Calculations with PET-OMat-S in UPET determine the share of Ge replaced by C that brings the Debye temperature of Si5Ge6Sn (Cm) to 515.09 K within 30.00 K. Calculations can be run at 0, 16.7, 50, 83.3 and 100 % and at no other settings.

At 0 % the value is 387.32 K.

50 % is tried next, as the first run, made at the outermost setting, came out too low and left settings on one side only. Result: 517.40 K. That matches 515.09 K within tolerance, and the search stops here, after two runs.